We look for a crystal among 8 crystals of space group Pm that contain silicon whose transverse speed of sound is 3.59 km/s, to within 0.06 km/s. Each candidate is calculated separately with MACE-MPA-0, using MACE.

Before the search, the mean atomic mass of each candidate is available. The values are these:

```
candidate     mean atomic mass (u)
CoNi3SiGe3                   60.12
NiPt5SiGe2                  134.16
NiAu2PtSi4                   95.01
Co3PdSi2Ge2                  60.58
NiPtSiGe                     88.62
CoNi5PdIrSi8                 54.73
Zr4CoNi3Si4                  59.35
Ni3PtSi2Ge2                  71.57
```

Earlier results for crystals of space group Pm that contain silicon show that those with a higher mean atomic mass mostly have a lower transverse speed of sound. This guides the choice of the next candidate.

The first calculation, for Co3PdSi2Ge2, gives 3.07 km/s. Too low. The next candidate should have a lower mean atomic mass, so we take Zr4CoNi3Si4, whose mean atomic mass is 59.35 u. Result: 3.57 km/s. This crystal is therefore the one we were looking for, and the search ends after two runs.